At which share of O replaced by S does the mean nearest-neighbour distance of ScBO3 (R-3c) reach 1.5321 Å, within 0.0200 Å? This question is answered by calculations with PBE in CP2K 2026.2. Calculations can be carried out only at the following settings: 0, 33.3, 66.7, 83.3 and 100 %.

The first run, at 66.7 %, gives 1.7120 Å. This lies above the target. A second run at 33.3 % is needed to establish the direction, and it gives 1.6192 Å. The last two runs suggest, by a linear estimate, a setting of about 2 %. The closest one available is 0 %, and it yields 1.5414 Å. With this value the target of 1.5321 Å is met within the tolerance, and the search is finished.